Films that contain chromium: which one has the wanted net spin moment per atom

This search covers 10 films that contain chromium. The goal is a net spin moment per atom of 0.270 μB, within 0.020 μB. Each candidate is calculated in turn with PBEsol in GPAW.

The following values of the mean nearest-neighbour distance were calculated earlier. There is one per candidate.

\begin{tabular}{lrrr}
\hline
candidate & crystal structure & film & mean nearest-neighbour distance (Å) \\
\hline
CrB(001) & Cmcm & 7.2 Å & 1.935 \\
HfTiCrN3(010) & Imm2 & 6.5 Å & 2.076 \\
ZnCrTe2(11-20) & R-3m & 7.9 Å & 2.675 \\
CrFeTe2(10-10) & P-3m1 & 13.9 Å & 2.576 \\
CrSn2(0001) & P6\_222 & 9.9 Å & 2.782 \\
CrCo2Si(110) & Heusler & 3.9 Å & 2.341 \\
CrPtSbAs(10-10) & – & 7 Å, As at the surface & 2.611 \\
NaCrSe2(11-20) & R-3m & 3.7 Å & 2.519 \\
CrPtBiSb(10-10) & – & 7 Å, Bi at the surface & 2.699 \\
KCrS2(11-20) & R-3m & 7.2 Å & 2.499 \\
\hline
\end{tabular}

For films that contain chromium, earlier data link mean nearest-neighbour distance and net spin moment per atom. A larger mean nearest-neighbour distance mostly comes with a larger net spin moment per atom. The search follows this link.

The first candidate is CrSn2(0001). Its net spin moment per atom comes out as 0.964 μB. The last result is too high. A smaller mean nearest-neighbour distance should help, so HfTiCrN3(010) (2.076 Å) is calculated. It gives 0.354 μB. The last two results, joined by a straight line, suggest a mean nearest-neighbour distance of about 1.979 Å. CrB(001) is nearest among those left, at 1.935 Å. It gives 0.281 μB. This crystal is the one that was searched for.